At which share of Te replaced by Se does BiSb3Te6 (single layer) have a lattice parameter b of 7.39 Å? A deviation of up to 0.02 Å is accepted. The search uses PBEsol calculations run in VASP. Calculations can be performed at 0, 33.3, 50, 83.3 and 100 % and at no other setting.

A first run at 100 % gives 6.98 Å. Step one took the extreme setting. The value came out too low. This leaves settings on a single side. 83.3 % is chosen next. The result is 7.04 Å. The target is still ahead in the same direction. The run at 50 % gives 7.14 Å.

The result moved toward the target but did not reach it. So the search continues to 33.3 %. It gives 7.25 Å. A linear estimate from the last two runs gives about 12 %. The closest setting available is 0 %. The run there gives 7.39 Å. The target of 7.39 Å is met within the tolerance. The search stops here.